This section locates the pressure at which the calculated density of SnF4 (C2/c) equals 5.64 g/cm³, within 0.02 g/cm³. All runs use rVV10 in the unnamed plane-wave code. Runs can be carried out only at 0, 1, 2, 3 and 4 GPa, with no intermediate settings.

At 0 GPa, the initial calculation yields 5.40 g/cm³.

2 GPa is chosen next because the value is too low and pressure raises the density. This run gives 5.63 g/cm³.

This lies within the tolerance, and the search ends after two runs.